At which share of Cl replaced by Br does the volume per atom of Sn2SbCl (R-3m) reach 32.109 Å³, within 0.070 Å³? MACE-MPA-0 calculations in MACE 0.3.16 are used to find out. The accessible settings are limited to 0, 25, 50, 75 and 100 %.

Starting from 75 % gives 31.736 Å³. The value is too low, but a single point gives no direction. At 100 % the result is 32.079 Å³. The tolerance is met, and the search concludes.